Which of these 9 crystals that contain cadmium has a maximum zone-centre phonon frequency without LO shift of 178.58 cm⁻¹, within 5.00 cm⁻¹? We find out by running PBEsol in the unnamed code on one candidate at a time.

Earlier calculations already give the mean nearest-neighbour distance of each candidate, so we list them here.

```
candidate   structure  mean nearest-neighbour distance (Å)
Zn2CdHgS4         R3m                               2.3877
Zn2Cd2SeS3        R3m                               2.4171
CdSiAs2         I-42d                               2.4304
Na6CdI8         Fm-3m                               3.0995
CdPb2SeS2       P-3m1                               2.8619
ZnCd2Se3         P3m1                               2.5350
SrCdSi          P-6m2                               2.8559
Rb4CdAsP          R3m                               3.0089
MgZnCd2Se4       Amm2                               2.5203
```

For crystals that contain cadmium, earlier results tell us something useful: when the mean nearest-neighbour distance is larger, the maximum zone-centre phonon frequency without LO shift is mostly lower. So we let the mean nearest-neighbour distance steer the search.

1. The first candidate is Zn2CdHgS4, which gives 331.04 cm⁻¹.
2. Since we're above the target, we try Rb4CdAsP, with its larger mean nearest-neighbour distance of 3.0089 Å. It gives 330.21 cm⁻¹.
3. The result is above the target, so we go for a larger mean nearest-neighbour distance. With Na6CdI8, at 3.0995 Å, we get 175.57 cm⁻¹.

This crystal meets 178.58 cm⁻¹, and we need to look no further.